Target: a volume per atom of 22.47 Å³ (within 0.02 Å³) for InAs (rock salt). The biaxial strain in the (111) plane is varied and each setting is calculated with LDA in CP2K 2026.2. The answer is limited to the computed settings, which are -0.8, 0, +0.8 and +1.6 %.

Starting at +0.8 %, the run gives 22.31 Å³.

The value so far is too low. Since stretching a crystal usually gives it more volume, the next run uses +1.6 %, which gives 22.46 Å³.

This is within the tolerance of the target, and the search ends after two runs.